Which of 13 crystals that contain indium has an effective hole mass of 0.98 mₑ, within 0.03 mₑ? The effective hole mass is calculated with PBE+D3(BJ) in CP2K, one candidate at a time. The table below lists the minimum direct gap of every candidate, taken from earlier calculations.

```
candidate   structure  minimum direct gap (eV)
GaInSeS          P3m1                    0.536
GaInP2            R3m                    0.622
Ga2InN3         I-4m2                    0.575
AlGa2In2P5        R3m                    0.850
GaIn3S4            Pm                    0.704
GaInSe2           R3m                    0.318
In2S3              Cc                    1.447
GaInS2            R3m                    0.912
Al3InAs2P2         Pm                    1.151
InGaZnO4          R3m                    1.081
InAlSb2         P-4m2                    0.509
AlInCdO4          R3m                    1.101
GaInCdO4          R3m                    0.595
```

In crystals that contain indium, as earlier results show, the effective hole mass is mostly larger where the minimum direct gap is larger. This points to which candidate to take.

1. First, InAlSb2 is calculated. The result is 0.08 mₑ.
2. This is too low, so the next candidate should have a larger minimum direct gap: GaInS2, with 0.912 eV. It gives 0.29 mₑ.
3. Since the value is too low, we choose AlInCdO4, whose minimum direct gap is larger, at 1.101 eV. Its result is 2.78 mₑ.
4. Too high. A smaller minimum direct gap should help, so the next candidate is InGaZnO4, with a minimum direct gap of 1.081 eV. It gives 0.97 mₑ.

This is the crystal we were looking for, so the search ends here.